Finding the pressure that gives NiRuSi4 (R-3m) its target volume per atom

This part of the work searches over pressure for NiRuSi4 (R-3m) until its volume per atom matches 13.91 Å³ to within 0.03 Å³, using PBE calculations in CP2K. The available settings are 0, 2.5, 5 and 7.5 GPa, and nothing in between can be run.

The first run, at 2.5 GPa, gives 14.12 Å³. So far the result is too high. Since pressure lowers the volume per atom, we moved to 5 GPa next, and that gave 13.91 Å³. We are now within the tolerance of the target, so no further runs are needed. In total the search took two runs.